### Matching a wanted mean nearest-neighbour distance among crystals that contain nitrogen

Here the aim is to find, among 15 crystals that contain nitrogen, one with a mean nearest-neighbour distance of 2.26 Å, within 0.04 Å. The calculations use SevenNet-l3i5+D3(BJ) in SevenNet and cover one candidate at a time. The table lists each candidate with its mean atomic mass, which is already known.

| candidate | structure | mean atomic mass (u) |
|---|---|---|
| Sc5InN6 | P2/m | 35 |
| KN3 | R-3m | 20 |
| Al4GaIn3N8 | P1 | 40 |
| InBPN | R3m | 43 |
| CuH12C4N20Cl2 | P4nc | 12 |
| AlIn3N4 | P3m1 | 53 |
| AlGaB2N4 | Amm2 | 22 |
| GaIn2N3 | Cc | 57 |
| YSc2Al2N5 | Immm | 30 |
| Al4GaIn3N8 | Cm | 40 |
| Ge3N4 | P6_3/m | 39 |
| RbInH8N4 | P4/n | 19 |
| In2PN | Pmc2_1 | 69 |
| YAl3N4 | C2/m | 28 |
| Sc8AlGaN10 | R-3m | 30 |

For crystals that contain nitrogen, a higher mean atomic mass mostly goes with a larger mean nearest-neighbour distance. The search uses this as a guide.

First, Sc8AlGaN10 is calculated. The result is 2.19 Å. The result is too low. The next candidate is Sc5InN6, with a higher mean atomic mass of 35 u. It gives 2.24 Å. So this crystal meets the target of 2.26 Å. The search stops.